# How the biaxial strain in the (0001) plane is chosen to give In2TeSe (P-6m2) a wanted volume per atom

Here it is shown how the biaxial strain in the (0001) plane can be found at which the volume per atom of In2TeSe (P-6m2) equals 34.6 Å³ to within 0.1 Å³. Each run is a calculation with r2SCAN+D3(BJ) in VASP 6.6.1. Calculations can be run only at the following settings: 0, +1.5, +3 and +4.5 %.

First, the calculation is run at 0 %, giving 32.8 Å³. The result obtained so far is too low. This can be corrected by using the fact that stretching a crystal usually gives it more volume. On that basis +1.5 % is chosen, giving 33.5 Å³. By a linear estimate through the last two points, about +3.9 % would be needed. The run is therefore made at +4.5 %, the nearest available setting, and gives 34.6 Å³. The required accuracy has been reached, and the search is finished with three runs.